The question is which pressure gives Mo (bcc) a volume per atom of 15.2 Å³, allowing a deviation of 0.1 Å³. I answer it with GPAW 26.7.0, at the PBE level. The available settings are limited to 0, 5, 10 and 20 GPa. No other settings can be run.

I start at 0 GPa and obtain 15.8 Å³. I next try 10 GPa, because the current value is too high and pressure lowers the volume per atom. The run gives 15.2 Å³. With this value inside the tolerance, the search is complete after two runs.